This entry searches 9 crystals of space group R3m that contain selenium for a minimum direct gap of 1.1 eV, within 0.1 eV. Each candidate is calculated in turn with RPBE in SIESTA 5.4.2. Each candidate is listed below with its mean atomic mass, which is already known.

| candidate | mean atomic mass (u) |
|---|---|
| Mg5TeSe2S2 | 47 |
| ZnHgSeS | 94 |
| MgHgTeSe | 108 |
| Mg4TeSe3 | 58 |
| Mg2Zn3Cd2Se7 | 73 |
| ZnCdSeS | 72 |
| Mg4Se3S | 46 |
| MgZnSeS | 50 |
| CdPbTeSe | 132 |

Earlier results for crystals of space group R3m that contain selenium show that a higher mean atomic mass mostly goes with a smaller minimum direct gap. This guides the choice of candidates.

MgZnSeS is calculated first. It gives 2.0 eV. This is too high. A crystal with a higher mean atomic mass is next: Mg2Zn3Cd2Se7, with 73 u. It gives 1.1 eV. This crystal is the match. The search took two runs.